Worked exercise: finding the biaxial strain in its plane that gives Sn4SeS3 (single layer) a chosen minimum direct gap

The minimum direct gap of Sn4SeS3 (single layer) depends on the biaxial strain in its plane. We look for the biaxial strain in its plane at which it equals 1.733 eV, within 0.010 eV. All runs use GLLB-SC in GPAW 26.7.0. The crystal structures were relaxed beforehand with PBEsol. Runs are possible only at the settings 0, +0.75, +1.5 and +2.25 %.

Step 1: run at +2.25 %. The value is 1.875 eV. The first setting lies at the end of the range. Its value is too high. So the search continues on the one side that is left, with +1.5 %. This gives 1.805 eV. A straight line through the last two runs reaches the target at about +0.73 %. The nearest available setting is +0.75 %. It gives 1.728 eV. This lies within the tolerance, so we are done.